Search over share of Ga replaced by Ge for the target distance to the site's neighbours of GaSe (P-6m2)

For GaSe (P-6m2), we vary the share of Ga replaced by Ge and calculate the distance to the site's neighbours with SevenNet-l3i5+D3(BJ) in SevenNet until it meets 2.475 Å, within 0.002 Å. For this question, the workflow performs runs at 0, 2.78, 6.25 and 25 % and at no intermediate setting.

We start at 6.25 % and obtain 2.484 Å. Too high, and with only one run the right direction is unclear, so we probe 25 %, which returns 2.522 Å.

A linear estimate from the last two runs puts the target near 1.8 %. We run at 2.78 %, the closest available setting, and obtain 2.474 Å. The result matches the target of 2.475 Å within the tolerance, and the search stops after three runs.